Sought: which of 9 sulfur vacancies has a defect formation energy of 1.7 eV, within 0.1 eV. The defect formation energy is calculated with r2SCAN+D3(BJ) in VASP 6.6.1, one candidate at a time. The candidates and their maximum shift of a host atom, taken from earlier calculations:

| candidate | crystal structure | defect | max. shift of a host atom (Å) |
|---|---|---|---|
| PtSnS4 | P-3m1 | S vacancy (next to 3 Pt), cell of 23 atoms | 0.04 |
| WMoSe2S2 | Cm | S vacancy (site 3 of 4), cell of 23 atoms | 0.07 |
| PtSnSe2S2 | P3m1 | S vacancy (next to 3 Pt), cell of 23 atoms | 0.09 |
| ReMo3S8 | Pmm2 | S vacancy (site 4 of 4), cell of 23 atoms | 0.17 |
| Hf3SeS5 | P3m1 | S vacancy (site 2 of 5), cell of 35 atoms | 0.07 |
| Mo2TeS3 | P3m1 | S vacancy (site 3 of 3), cell of 23 atoms | 0.04 |
| TiMoS4 | P-6m2 | S vacancy (next to 3 Ti), cell of 23 atoms | 0.68 |
| TaWS4 | P-6m2 | S vacancy (next to 3 W), cell of 23 atoms | 0.04 |
| HfNbS4 | P-3m1 | S vacancy (next to 3 Hf), cell of 23 atoms | 0.03 |

The choice was guided by earlier results for sulfur vacancies: where the maximum shift of a host atom is larger, the defect formation energy is mostly lower.

First candidate: the S vacancy in TaWS4. Result: 3.9 eV.

The value lies above the target. A larger maximum shift of a host atom is therefore sought, and the S vacancy in TiMoS4, at 0.68 Å, gives 1.7 eV.

With this, a crystal matching the target of 1.7 eV is identified. The search ends here.